Sought: the share of Pt replaced by Au that gives TiPt8 (I4/mmm) a volume per atom of 16.2 Å³, within 0.1 Å³. All runs were made with EAM in LAMMPS. No settings other than 0, 37.5, 50, 87.5 and 100 % were considered in the calculations.

At 100 %, the first run yields 17.2 Å³. The extreme setting used first gave too high a value. Consequently, only the settings on one side were left to be tried, and the run with 87.5 % followed, yielding 17.0 Å³. A straight line through the last two runs reaches the target at about 37 %. The nearest available setting is 37.5 %, which gives 15.9 Å³. A linear estimate through the last two results gives about 51 %. The closest available setting, 50 %, is used next and yields 16.1 Å³. With 16.1 Å³ at 50 %, the target is reached. The search required four runs.